# Finding the pressure that gives SiC (P6_3mc) its desired lattice parameter c

Calculations with PBEsol, performed in Quantum ESPRESSO, are used to locate the pressure at which SiC (P6_3mc) has a lattice parameter c of 9.9664 Å, within 0.0080 Å. Calculations are available only at the following settings: 0, 3, 6 and 9 GPa.

The search begins at 6 GPa, where the result is 9.9877 Å.

It is well established that pressure usually shortens the lattice parameters. As the current result was too high, the setting 9 GPa was the sensible next choice, and it returned 9.9475 Å.

No setting met the target. The results at 6 GPa and 9 GPa, which are neighbouring settings, bracket 9.9664 Å, yet neither lies within the tolerance. The closer of the two is 9 GPa, at 9.9475 Å, and a straight-line interpolation between them reaches the target near 7.6 GPa.